## Pressure needed for a chosen maximum zone-centre phonon frequency without LO shift in Al2PN (P3m1)

For Al2PN (P3m1), I need the pressure that brings the maximum zone-centre phonon frequency without LO shift to 664.26 cm⁻¹, within 2.00 cm⁻¹. The runs use r2SCAN in VASP. I can only run the calculation at 0, 2.5, 5 and 7.5 GPa.

The first run, at 5 GPa, gives 691.20 cm⁻¹. Above the target. To find the direction, I add a run at 7.5 GPa. It gives 703.28 cm⁻¹.

A linear estimate gives about -0.6 GPa. I take 0 GPa, the nearest setting, and get 665.41 cm⁻¹. That meets the target of 664.26 cm⁻¹, and I end the search.